Which of 10 carbon-doped crystals has a substitution energy of 3.45 eV, within 0.07 eV? To answer this, we run MACE-MPA-0 calculations in MACE 0.3.16, one candidate at a time. The following table shows the change in volume per atom of the candidates, which earlier calculations provide.

```
candidate	crystal structure	defect	change in volume (%)
Al4AsP3	P-4m2	C-doped, +1.5% biaxial strain in the (001) plane, cell of 32 atoms	-2.2
BaSiN2	Cmce	C-doped, cell of 32 atoms	0.8
B2PN	P-4m2	C-doped, cell of 32 atoms	-2.8
Sc4AlN5	I4/m	C-doped, cell of 30 atoms	1.1
YScGaN3	P3m1	C-doped, −3% biaxial strain in the (0001) plane, cell of 24 atoms	0.3
Li5NCl2	R-3m	C-doped, cell of 32 atoms	2.2
In6SbAs2P3	P31m	C-doped, cell of 36 atoms	-2.2
AlGaSbP	R3m	C-doped, cell of 28 atoms	-3.3
ZrN	NiAs type	C-doped, cell of 36 atoms	0.3
AlN	wurtzite	C-doped, cell of 36 atoms	0.4
```

Earlier results for carbon-doped crystals show that those with a larger change in volume per atom mostly have a higher substitution energy. I use this to guide the choice.

For the first candidate, C-doped ZrN, we obtain 1.73 eV.

With the result below the target, we turn to a larger change in volume per atom. The candidate C-doped Sc4AlN5 has a change in volume per atom of 1.1 % and gives 3.45 eV.

The result falls within the tolerance, so this is the crystal the search is after.